The task is to find the share of Te replaced by S at which Sb4Te3Se3 (single layer) has a formation energy of -0.09 eV/atom, to within 0.01 eV/atom. The calculations use LDA in VASP. The runs were limited to 0, 16.7, 50, 83.3 and 100 %, and any answer has to be chosen from among these settings.

Run one is made at 100 %. It gives -0.26 eV/atom. Run one used an extreme setting and fell short of the target. With only one direction left to try, 50 % came next and gave -0.17 eV/atom. Drawing a straight line through the last two points gives about 6 % for the target. The nearest setting we can use is 0 %. It gives -0.09 eV/atom. This is within the tolerance, so the search ends here.